Which of 14 crystals of space group I4/mmm that contain silicon has a density of 10.323 g/cm³, within 0.100 g/cm³? The density is calculated with PET-OMat-S in UPET, one candidate at a time.

The following table gives the known mean atomic mass of every candidate.

| candidate | mean atomic mass (u) |
|---|---|
| Co2RuSi6 | 43.05 |
| LaNi2Si2 | 62.49 |
| Co4NiSi10 | 38.35 |
| Ni3Ru2Si10 | 43.94 |
| ZrSi2 | 49.13 |
| YRh2Si2 | 70.18 |
| YPt2Si2 | 107.05 |
| Co3NiSi8 | 38.35 |
| Co2Si | 48.65 |
| Si2Ge | 42.93 |
| NbSi2 | 49.69 |
| Si2C | 22.73 |
| EuCo2Si2 | 65.20 |
| VCo2Si2 | 45.00 |

Earlier results for crystals of space group I4/mmm that contain silicon show that those with a higher mean atomic mass mostly have a higher density. This guides the choice of candidates.

1. The first candidate is YRh2Si2, with a density of 7.074 g/cm³.
2. That is too low, so a crystal with a higher mean atomic mass comes next: YPt2Si2, with a mean atomic mass of 107.05 u. It gives 10.287 g/cm³.

This crystal fits the requirement within the tolerance, which completes the search after two runs.